Which of 16 point defects in crystals that contain gallium has a maximum gap near the Fermi level of 2.6 eV, within 0.1 eV? The maximum gap near the Fermi level is calculated for one candidate at a time, with PBEsol in VASP 6.6.1. For each candidate, the distance to the site's neighbours is already available from earlier calculations.

```
candidate	crystal structure	defect	mean distance to neighbours (Å)
Ga3AlN4	P3m1	P-doped, cell of 32 atoms	2.1815
Zn2Al3GaO8	R-3m	N-doped, cell of 28 atoms	1.9474
Al4GaSb5	Imm2	Ge-doped, cell of 30 atoms	2.4685
AlGaInAs3	Pmm2	Cd-doped, cell of 24 atoms	2.6016
GaAlN2	P3m1	Ge-doped, cell of 36 atoms	1.9379
NaGaSi2O6	C2/c	Cd-doped, cell of 40 atoms	2.2145
AlGa2InP4	Cm	25% Ge	2.4285
ZnGa2S4	I-4	Sb-doped, cell of 35 atoms	2.6759
Ga3As2P	P3m1	Sn-doped, cell of 24 atoms	2.5708
AlGaCu2O4	P-3m1	Cd-doped, cell of 32 atoms	2.1651
AlGa5P6	Cm	6.67% Si	2.2806
Al2Ga2InAs5	R3m	Zn-doped, cell of 30 atoms	2.4404
GaN	wurtzite	Zr-doped, cell of 36 atoms	2.0577
Al2GaInN4	P-42m	Sn-doped, cell of 32 atoms	2.0776
Ga2In3N5	Cm	Zr-doped, cell of 30 atoms	2.0717
Al2GaN3	Cmc2_1	C-doped, cell of 36 atoms	1.9616
```

Earlier results for point defects in crystals that contain gallium show that those with a larger distance to the site's neighbours mostly have a smaller maximum gap near the Fermi level. This guides the choice of candidates. We start with Cd-doped AlGaInAs3, which gives 0.2 eV. Too low. A smaller distance to the site's neighbours should help, so Zr-doped GaN (2.0577 Å) comes next and yields 1.9 eV. The value falls short of the target, so the next choice is Ge-doped GaAlN2, whose distance to the site's neighbours is smaller at 1.9379 Å. Its result is 2.5 eV. This crystal meets the target within the tolerance, which ends the search after three runs.